We search for the biaxial strain in the (001) plane that brings the minimum direct gap of Ga5As4P (Imm2) to 0.76 eV within 0.02 eV, using WC in SIESTA. A relaxation with r2SCAN precedes these calculations and fixes the structures. Runs are available at -1.5, 0, +1.5 and +3 % and at no other setting.

We start at 0 % and obtain 0.73 eV. The value lies below the target. With only one run, the direction is unclear, so a second run at +1.5 % follows and gives 0.51 eV. The value moves away from the target, so the next run lies on the other side, at -1.5 %, and yields 0.81 eV. Between -1.5 % and 0 %, two adjacent settings, the result passes through 0.76 eV. Neither setting comes within the tolerance, and the search ends here. 0 % lies closest with 0.73 eV. A straight line through both results meets the target at about -0.6 %.